To find which of 11 ruthenium-doped crystals has a substitution energy within 0.08 eV of 0.67 eV, I calculated the candidates in turn with PBEsol, using the unnamed code. From earlier calculations, the distance to the site's neighbours of each candidate is already known:

| candidate | crystal structure | defect | mean distance to neighbours (Å) |
|---|---|---|---|
| TiFeO3 | R-3 | Ru-doped, cell of 40 atoms | 2.0572 |
| Ir3W | P6_3/mmc | Ru-doped, cell of 24 atoms | 2.7133 |
| ZnTe | zinc blende | Ru-doped, cell of 32 atoms | 2.5665 |
| ThIr3B2 | P6/mmm | Ru-doped, cell of 36 atoms | 2.2407 |
| Fe2B | I4/mcm | Ru-doped, cell of 24 atoms | 2.4942 |
| TiCo3Rh3Mo | P4mm | Ru-doped, cell of 32 atoms | 2.6057 |
| FeCo3 | P4/mmm | Ru-doped, cell of 32 atoms | 2.4880 |
| VIr3 | Cu3Au type | Ru-doped, cell of 32 atoms | 2.6720 |
| OsMo3 | Pm-3n | Ru-doped, cell of 32 atoms | 2.7620 |
| MoP2 | Cmc2_1 | Ru-doped, cell of 36 atoms | 2.4709 |
| VMoN2 | P-6m2 | Ru-doped, cell of 32 atoms | 2.1667 |

From what we already know about ruthenium-doped crystals, a lower substitution energy usually comes with a larger distance to the site's neighbours. That guided the next pick.

First up was Ru-doped Fe2B, at 0.58 eV. Too low. Next I took Ru-doped MoP2, whose distance to the site's neighbours is smaller (2.4709 Å), and got 0.80 eV. Too high. Next I took Ru-doped FeCo3, whose distance to the site's neighbours is larger (2.4880 Å), and got 0.69 eV. So this is the crystal I was looking for, and I stopped after three runs.